The question here is at which biaxial strain in the (001) plane the volume per atom of SnO (P4/nmm) reaches 18.922 Å³, within 0.040 Å³. It is answered with PBE+D3(BJ) calculations in CP2K 2026.2. Calculations for this entry are available only at 0, +1.2, +2.4 and +3.6 %.

At 0 %, the starting point, the calculation yields 18.126 Å³.

So far the result is too low. It is known that stretching a crystal usually gives it more volume, so +2.4 % is the natural next step, and it gives 18.661 Å³.

Taking a straight line through the previous two runs, the target falls at about +3.6 %, and the closest setting that can be used, +3.6 %, produces 18.916 Å³.

This result lies within the tolerance, and the search ends.

The runs described above are listed in the table below in the order in which they were made.

```
strain (%)  volume per atom (Å³)
0                         18.126
2.4                       18.661
3.6                       18.916
```